# Thickness of a hydrogen-capped film with (110) faces as a control on the electron affinity of SiGe (zinc blende)

Calculations with HSE06@PBE in GPAW 26.7.0 are used to determine the thickness of a hydrogen-capped film with (110) faces at which SiGe (zinc blende) has an electron affinity of 2.520 eV, to within 0.040 eV. The geometries were taken from an earlier relaxation with r2SCAN. Calculations are available only at the following settings: 3.9, 7.8, 11.7 and 15.7 Å.

The search opens with a run at 15.7 Å, which gives 3.287 eV.

With the extreme setting already giving too high a value, the search can only proceed in one direction. The next run therefore uses 7.8 Å, and the value it gives is 3.040 eV.

That moved toward the target without reaching it. Continuing in the same direction to 3.9 Å gives 2.495 eV.

That result is close enough to the target, so no further runs are needed. In total the search took three runs.